For Mn6GaInN2 (P4/mmm), the goal is a maximum atomic spin moment of 2.21 μB within 0.01 μB, and PBEsol calculations in VASP 6.6.1 are used to find the biaxial strain in the (001) plane that achieves it. Only the settings -4.5, -3, -1.5 and 0 % were available for the calculations, and any answer must be drawn from them.

A first calculation at 0 % gives 2.04 μB. With the first run at a limit of the range and its value too low, the search could move in one direction only. It turned next to -1.5 %, and the result was 2.21 μB. The value is therefore acceptable, and the search concludes after two runs in total.